The thickness of a film with (110) faces at which the density of states near the Fermi level of LiMg2Pt (Heusler) reaches 0.435 states/eV per atom, within 0.006 states/eV per atom, is sought by calculations with PBE in GPAW. All calculations were performed on structures relaxed with PBEsol. Calculations are available for 4.5, 6.8, 9 and 11.3 Å only.

A first run at 6.8 Å gives 0.448 states/eV per atom. Too high a value is obtained, so a second run is made at 9 Å to establish the direction. The result is 0.433 states/eV per atom. With this, the tolerance is satisfied. In total, two runs were made.